Out of 10 crystals of space group R3m, we look for a crystal whose estimated Vickers hardness comes to 5.8 GPa, allowing 0.1 GPa. Its estimated Vickers hardness is computed candidate by candidate with MACE-MPA-0+D3(BJ) in MACE 0.3.16. Earlier calculations give the bulk modulus of each candidate, and these values are listed in the table below.

| candidate | bulk modulus (GPa) |
|---|---|
| Ga3BP4 | 95 |
| Ga4InP5 | 80 |
| In2AsP | 65 |
| AlGaIn3N5 | 127 |
| In5Sb2AsP2 | 53 |
| GaInSb2 | 48 |
| AlGaIn3Sb5 | 48 |
| Al2AsP | 96 |
| Al2Ga2InSb5 | 53 |
| Ga2In2Sb3As | 51 |

Among crystals of space group R3m, a higher bulk modulus has mostly gone together with a higher estimated Vickers hardness in earlier results, and the search uses this to decide which candidate to try.

1. The first candidate is In5Sb2AsP2, and its estimated Vickers hardness comes out as 2.7 GPa.
2. Being below the target, the result points toward a higher bulk modulus, so we calculate Al2AsP (96 GPa) and find 5.8 GPa.

This crystal is therefore the one the search was looking for.